Search for a target work function among films with (001) faces that contain carbon

We looked for a work function of 4.357 eV, within 0.060 eV, among 11 films with (001) faces that contain carbon. One candidate at a time was calculated with PBEsol in VASP 6.6.1.

Previous calculations give the mean nearest-neighbour distance of all candidates. They are summarised in the table that follows.

```json
[
  {"candidate": "Ti3CN2(001)", "crystal structure": "I4/mmm", "film": "19.1 Å", "mean nearest-neighbour distance (Å)": 2.0879},
  {"candidate": "NaCO2(001)", "crystal structure": "P2_1/c", "film": "15.6 Å", "mean nearest-neighbour distance (Å)": 1.5258},
  {"candidate": "Pa3Ge2C4(001)", "crystal structure": "–", "film": "9 Å, Ge at the surface", "mean nearest-neighbour distance (Å)": 1.9861},
  {"candidate": "VC(001)", "crystal structure": "rock salt", "film": "16.5 Å", "mean nearest-neighbour distance (Å)": 2.0168},
  {"candidate": "Fe2C(001)", "crystal structure": "Pnnm", "film": "4.2 Å", "mean nearest-neighbour distance (Å)": 1.8608},
  {"candidate": "Hf3C2N(001)", "crystal structure": "I4/mmm", "film": "20.6 Å", "mean nearest-neighbour distance (Å)": 2.2385},
  {"candidate": "Si2C3(001)", "crystal structure": "C2/m", "film": "16.9 Å", "mean nearest-neighbour distance (Å)": 1.6860},
  {"candidate": "Hf2NbC3(001)", "crystal structure": "I4/mmm", "film": "6.8 Å", "mean nearest-neighbour distance (Å)": 2.2193},
  {"candidate": "ZrVC2(001)", "crystal structure": "–", "film": "9 Å, V at the surface", "mean nearest-neighbour distance (Å)": 2.0597},
  {"candidate": "ZrC(001)", "crystal structure": "rock salt", "film": "11.7 Å", "mean nearest-neighbour distance (Å)": 2.2900},
  {"candidate": "ZrHf2C3(001)", "crystal structure": "Immm", "film": "9.8 Å", "mean nearest-neighbour distance (Å)": 2.2191}
]
```

The search is guided by a trend seen in earlier results for films with (001) faces that contain carbon. In these, a larger mean nearest-neighbour distance is mostly accompanied by a smaller work function. The first candidate was ZrC(001), with a work function of 4.195 eV. The value was too low. The next candidate, Hf3C2N(001), has a smaller mean nearest-neighbour distance of 2.2385 Å, and it gave 3.425 eV. Hf3C2N(001) did not follow the rule of thumb, since its result lay further from the target. The mean nearest-neighbour distance is thus only a partial guide. To raise the result, the next candidate needed a smaller mean nearest-neighbour distance. Pa3Ge2C4(001), with 1.9861 Å, gave 4.854 eV. Drawing a straight line through the last two results gives a mean nearest-neighbour distance of about 2.0739 Å for the target. We chose Ti3CN2(001), at 2.0879 Å, and obtained 3.050 eV. From the last two results, a linear estimate puts the target at a mean nearest-neighbour distance of roughly 2.0141 Å. Among those left, VC(001) is nearest with 2.0168 Å. It yielded 4.343 eV. It is therefore the crystal that was looked for. The search required five runs.